We want to find the biaxial strain in the (001) plane at which Ba2TiSnO6 (Amm2) has a mean nearest-neighbour distance of 2.1296 Å, to within 0.0004 Å, using PBEsol calculations in VASP. Calculations are available only at the following settings: -1, -0.5, 0, +0.5 and +1 %.

At 0 %, the first run gives 2.1250 Å. With the result too low, we can rely on a simple physical fact: stretching a crystal usually moves its atoms apart. The setting that this suggests next is +0.5 %, and it gives 2.1286 Å. The last step went the right way but not far enough, so we go on to +1 %, which gives 2.1297 Å. The result lies within the tolerance of the target value, so no further runs are needed. For reference, an interpolation between the runs gives about +0.955 % for exactly 2.1296 Å.